To find the biaxial strain in the (0001) plane at which MgCdTe2 (P3m1) has a band gap of 1.36 eV, within 0.01 eV, a series of PBE calculations was run in Elk 10.4.9. Structural relaxation was carried out in advance with PBEsol, and the values were calculated for those structures. Only the settings -1.6, -0.8, 0, +0.8 and +1.6 % were available for the runs.

A first calculation at 0 % returns 1.39 eV.

To learn which way the value moves, a second run is made at −0.8 %, since the result so far is too high. This run gives 1.40 eV.

A linear estimate from the last two results places the target near +2.40 %, so the next run is at +1.6 %, the closest available setting. It yields 1.28 eV.

With the target enclosed by the runs at 0 % and +1.6 %, the next calculation is placed at +0.8 %, where the result is 1.36 eV.

This is within the tolerance of the target, so the search ends here.